Searching among crystals that contain gallium for a chosen band gap

Which of 11 crystals that contain gallium has a band gap of 3.74 eV, within 0.06 eV? To answer this, PBEsol calculations are run in Elk on one candidate after another. Before these calculations, the structures were relaxed with a different method, PBE.

For all candidates the mean atomic mass is available in advance, as shown below.

```
candidate     structure  mean atomic mass (u)
Ca2GaCuSe4        I-42m                    66
Sc3GaN4           Pm-3m                    33
Ga2SbP            P-4m2                    73
GaN           rock salt                    42
LiGa2Ag         Heusler                    64
GaN         zinc blende                    42
LiGa2Pt         Heusler                    85
AlGaO3              R-3                    29
Sc2AlGaN4        P4/mmm                    30
Ga4SbAs3          P-43m                    78
Ga5InN6            P2/m                    46
```

Earlier results for crystals that contain gallium indicate that a higher mean atomic mass mostly goes together with a smaller band gap. The choice of candidates was based on this.

For LiGa2Pt, the first candidate, the band gap is 0.00 eV. The value falls short of the target, and the search therefore moves to a lower mean atomic mass. For AlGaO3, with a mean atomic mass of 29 u, the result is 3.71 eV. This meets the target: AlGaO3 has a value of 3.71 eV, close enough to 3.74 eV, found after two runs.